This search identifies, among 13 crystals that contain silicon, a crystal whose minimum direct gap equals 5.50 eV within 0.20 eV, calculating one candidate at a time (LDA, VASP). The calculations use structures previously relaxed with PBEsol. Already known for all candidates is the mean atomic mass, shown below.

\begin{tabular}{lrr}
\hline
candidate & structure & mean atomic mass (u) \\
\hline
HfSiC2 & R3m & 57.65 \\
SiGe3 & R-3m & 61.49 \\
TiCd2SiO6 & Fm-3m & 39.68 \\
SiO2 & P4\_12\_12 & 20.03 \\
SiGeO4 & C222\_1 & 27.45 \\
SiC & R3m & 20.05 \\
Si2Ge3Sn & Imm2 & 65.46 \\
Tl2SiF6 & Fm-3m & 61.20 \\
Si3Ge & Pmm2 & 39.22 \\
Si3N4 & I-43d & 20.04 \\
Si10Ge5Sn & P1 & 47.67 \\
HfZnSi2O7 & C2 & 37.46 \\
LaScSi2O7 & C2 & 32.00 \\
\hline
\end{tabular}

Among crystals that contain silicon, a higher mean atomic mass has mostly gone with a smaller minimum direct gap in earlier results, and this guides the search. First, Si3Ge is calculated: 0.51 eV. The value is too low. SiO2, with a lower mean atomic mass (20.03 u), gives 5.38 eV. This crystal is the one sought, and the search ends.